Target for this search: a volume per atom of 21.27 Å³ for Zn3HgS4 (Pm), within 0.02 Å³, set by choosing the biaxial strain in the (010) plane. The runs are done with Stillinger-Weber in LAMMPS. We can run the calculations at 0, +1, +2 and +3 %, and at no other settings.

The first run, at 0 %, gives 21.10 Å³. Our value at this stage is too low, and stretching a crystal usually gives it more volume. The next setting is therefore +2 %, with a result of 21.35 Å³.

A straight line through the last two runs reaches the target at about +1.4 %. The nearest available setting is +1 %, which gives 21.26 Å³. With this result inside the tolerance, no further runs are needed.